We sought the biaxial strain in the (0001) plane at which CuAuSn2 (P-3m1) had a mean nearest-neighbour distance of 2.6646 Å, within 0.0005 Å, and answered the question with PBEsol in VASP 6.6.1. No settings other than 0, +1, +2 and +3 % could be used for the runs.

The search began at 0 %, where the value came out at 2.6582 Å.

So far the result had been too low. It is known that stretching a crystal usually moves its atoms apart. The search therefore moved to +2 %, and this gave 2.6648 Å.

This lay within the tolerance of the target, and the search ended there after two runs.

An interpolation between the runs placed a value of exactly 2.6646 Å at about +1.94 %.